At what pressure does the minimum direct gap of InAlN2 (P-6m2) reach 2.274 eV, within 0.020 eV? Calculations with r2SCAN in VASP answer this. Calculations can be done for 0, 4, 8 and 16 GPa and for no other setting.

We start at 4 GPa and get 1.968 eV. That is too low. One run does not show which way to go, so we try 8 GPa. This gives 2.091 eV. The linear estimate from the last two runs is about 14.0 GPa. We take 16 GPa, the nearest available, and obtain 2.268 eV. With 2.268 eV, the run at 16 GPa meets the target of 2.274 eV. In total, three runs were needed.